Objective: one of 13 crystals of space group I-4m2 with a band gap of 0.8 eV, to within 0.1 eV. Method: PBE in ABINIT, one candidate per run. Input structures were relaxed with PBEsol in a separate step. Prior values of mean atomic mass for every candidate are given in the table below.

```
candidate  mean atomic mass (u)
GaIn2AsP2                  72.7
YSc2InN4                   43.7
AlGa2Sb3                   88.6
GaIn2P3                    65.4
Si4SnC5                    29.1
GaIn2As3                   87.4
ZrTiSe4                    75.8
Be5SeS4                    25.2
Zn2HgTe3                  119.0
Zn5SeS4                    53.4
Ga2InB2P5                  43.1
Al3SbAs2                   58.8
ZrTiO4                     33.8
```

For crystals of space group I-4m2, a smaller band gap is mostly found together with a higher mean atomic mass, according to earlier results. Candidates are chosen accordingly.

For GaIn2As3, the first candidate, the calculated band gap is 0.0 eV. The value falls short of the target. GaIn2P3, whose mean atomic mass is lower at 65.4 u, is calculated next. It gives 0.8 eV. The crystal therefore matches the target of 0.8 eV within tolerance, after two runs.